# Which of the films with (001) faces has the wanted ionisation energy

The task: among 12 films with (001) faces, find one with an ionisation energy of 5.680 eV, within 0.100 eV. Each candidate is calculated in turn with r2SCAN in the unnamed code.

Each candidate has a known mean nearest-neighbour distance. These values come from earlier calculations and are listed below.

| candidate | crystal structure | film | mean nearest-neighbour distance (Å) |
|---|---|---|---|
| NbGaO4(001) | P2/c | 12.4 Å | 1.895 |
| GeO2(001) | rutile | 10.2 Å | 1.834 |
| InSb(001) | Pa-3 | 7.9 Å | 2.808 |
| NaAgCl2(001) | – | 11 Å, Na at the surface | 2.754 |
| LiNbO3(001) | C2/c | 9.8 Å | 1.857 |
| LaBiO4(001) | C2/c | 6.2 Å | 2.133 |
| RuWO4(001) | P-42_1m | 5.7 Å | 1.829 |
| Nb2Cu3O8(001) | P-1 | 5.8 Å | 1.850 |
| In2MoO6(001) | P4_2/mnm | 19.3 Å | 1.962 |
| MgTe(001) | rock salt | 17.9 Å | 2.902 |
| NaSb(001) | P2_1/c | 5.5 Å | 3.017 |
| Sr2NF(001) | Fd-3m | 10.6 Å | 2.544 |

We can use a trend here. Earlier results for films with (001) faces show that the ionisation energy is mostly lower where the mean nearest-neighbour distance is larger. This points to the next candidate.

1. For MgTe(001), the first candidate, the calculation gives 5.163 eV.
2. Below target, so the search turns to a smaller mean nearest-neighbour distance. NaAgCl2(001) has 2.754 Å and gives 5.036 eV.
3. This goes against the rule of thumb. NaAgCl2(001) moved the result away from the target. Other factors matter besides mean nearest-neighbour distance. The search continues. We need a higher value and therefore a smaller mean nearest-neighbour distance. The next candidate, Sr2NF(001) (2.544 Å), yields 2.498 eV.
4. The result for Sr2NF(001) moved away from the target. The rule of thumb failed here. Mean nearest-neighbour distance is not all that counts. The search goes on. As the last result is too low, we move to RuWO4(001), whose mean nearest-neighbour distance is smaller at 1.829 Å, and obtain 5.689 eV.

Close enough. This is the crystal with a result near 5.680 eV, and no more candidates are needed.